# Finding the biaxial strain in its plane that gives CdI2 (single layer) a chosen film height

Suppose we need the film height of CdI2 (single layer) to be 3.347 Å, to within 0.006 Å. At which biaxial strain in its plane does that happen? Calculations with LDA in GPAW can tell us. In this tutorial, the only settings we can run are 0, +1, +2 and +3 %.

As a first run, we take 0 %. This gives 3.387 Å. Because we started at an extreme setting and the result was too high, there is only one direction left to go. Next comes +2 %, which gives 3.311 Å. Next, we draw a straight line through the last two points. It meets the target near +1.1 %, so we run at +1 %, the closest setting, and get 3.349 Å. Here the result matches the target of 3.347 Å within the tolerance, and the search ends.